Finding the pressure that gives CoGe (P2_13) a chosen lattice parameter a

The pressure is varied until the lattice parameter a of CoGe (P2_13) comes to 4.55 Å, within 0.01 Å. The runs use PBE in Quantum ESPRESSO 7.5. A run can be set up at 0, 5, 10, 15 and 20 GPa, but not at any other setting.

A first run at 0 GPa gives 4.63 Å. So far the result is too high. It is known that pressure usually shortens the lattice parameters. This points to 10 GPa as the next setting, which gives 4.55 Å. This result is close enough to the target, so no further run is needed.